**Finding the right pressure for a chosen mean nearest-neighbour distance in TiB2 (P6/mmm)**

The task is to find the pressure at which TiB2 (P6/mmm) has a mean nearest-neighbour distance of 1.960 Å, within 0.001 Å, using PBE calculations in SIESTA. The calculations can only be run at a fixed set of settings: 0, 1.5, 3 and 4.5 GPa.

The search opens at 0 GPa, with a result of 1.967 Å. It is well established that pressure usually brings the atoms closer together. Given that the current value is too high, 3 GPa is the natural next choice, and it yields 1.960 Å. That meets the target within the tolerance, so no further runs are needed.